# Finding the biaxial strain in the (001) plane at which InP (zinc blende) reaches a target minimum direct gap

Which biaxial strain in the (001) plane gives InP (zinc blende) a minimum direct gap of 0.18 eV? We accept results within 0.01 eV. The calculations use VASP with rev-vdW-DF2. Only a fixed set of settings can be used. These are -2, -1, 0, +1 and +2 %.

The first run, at +1 %, gives 0.29 eV. This lies above the target. A second run at +2 % shows the direction. It gives 0.18 eV. That is within the tolerance, so the search stops here.